At which pressure does the band gap of SrSc2SnO6 (R32) reach 3.27 eV, to within 0.01 eV? We answer this with GLLB-SC calculations in GPAW. We took the structures as relaxed with PBE and did not relax them again. We can run the calculations at 0, 4, 8 and 12 GPa, and at no other settings.

Starting at 0 GPa, we get 3.24 eV. Since the first run already used a setting at the edge of the range and gave too low a value, only one direction is left. The run with 8 GPa gives 3.31 eV.

A linear estimate from the last two runs puts the target near 3.4 GPa. We run at 4 GPa, the closest setting available, and get 3.27 eV. This meets the target of 3.27 eV within the tolerance, so no further runs are needed. In total the search took three runs.